**A crystal with the chosen maximum gap near the Fermi level among point defects in crystals that contain oxygen**

The question is which of 9 point defects in crystals that contain oxygen has a maximum gap near the Fermi level of 2.223 eV, within 0.100 eV. The maximum gap near the Fermi level is calculated for one candidate at a time with HSE12 in the unnamed plane-wave code.

Below, the candidates are listed with their change in volume per atom, taken from earlier calculations.

```
candidate  crystal structure                      defect  change in volume (%)
Zn2BiSbO6                R-3  Se-doped, cell of 30 atoms                  8.69
BaGeB2O6                 R-3                      25% Al                  4.15
ZnO                rock salt  Se-doped, cell of 54 atoms                  3.44
Ca3SnO                 Pm-3m  Si-doped, cell of 40 atoms                 -0.95
Ca2Ta2O7               Fd-3m  Se-doped, cell of 44 atoms                  3.49
Zr3TiO8                P-43m  Bi-doped, cell of 48 atoms                  1.89
GaCuO2                Pna2_1  Al-doped, cell of 32 atoms                 -0.71
LaCuO2                  R-3m                    12.5% Cd                  1.60
Ga2O3                   C2/m  Ca-doped, cell of 30 atoms                  4.64
```

For point defects in crystals that contain oxygen, earlier results suggest that a larger change in volume per atom mostly goes with a larger maximum gap near the Fermi level, and the choice of candidates follows this.

1. The first candidate is Se-doped Ca2Ta2O7, and its maximum gap near the Fermi level comes out as 3.429 eV.
2. That is too high, so the next candidate should have a smaller change in volume per atom: Bi-doped Zr3TiO8, with 1.89 %. It gives 2.194 eV.

So this is the crystal that fits the target of 2.223 eV. The search ends after two runs.